I look among 15 crystals that contain lead for one with a maximum zone-centre phonon frequency without LO shift of 268.6 cm⁻¹, to within 30.0 cm⁻¹. Each candidate is calculated in turn with PET-OMat-S in UPET 0.3.1. For each candidate the volume per atom is already known from earlier calculations, as follows.

\begin{tabular}{lrr}
\hline
candidate & structure & volume per atom (Å³) \\
\hline
MoSnPbC & P3m1 & 21.6 \\
LaGePb & P-6m2 & 29.2 \\
K4PbP2 & R-3m & 39.2 \\
Si4Ge5Pb2C & P3m1 & 22.8 \\
Si4SnPbC4 & P3m1 & 15.1 \\
MgTi2PbO6 & Pmm2 & 13.6 \\
PbTiO3 & R3m & 12.9 \\
PbClF & P4/nmm & 21.1 \\
Re6GePbC2 & P4/mmm & 14.3 \\
SiSn2Pb5 & P3m1 & 38.4 \\
Si4PbC5 & R3m & 11.9 \\
Si3SnPbC3 & Cm & 16.1 \\
Pb6TeSe2S3 & P2/m & 29.5 \\
SnPb2TeS2 & Imm2 & 29.3 \\
Pb7Te2S5 & C2/m & 29.4 \\
\hline
\end{tabular}

In earlier results for crystals that contain lead, volumes per atom and maximum zone-centre phonon frequencies without LO shift mostly move in opposite directions, a larger volume per atom with a lower maximum zone-centre phonon frequency without LO shift. That guides which candidate I try.

I begin with Si3SnPbC3 and get 863.3 cm⁻¹.

Too high, so next a crystal with a larger volume per atom: SiSn2Pb5, at 38.4 Å³. It gives 252.3 cm⁻¹.

This is the crystal I was looking for, and the search ends after two runs.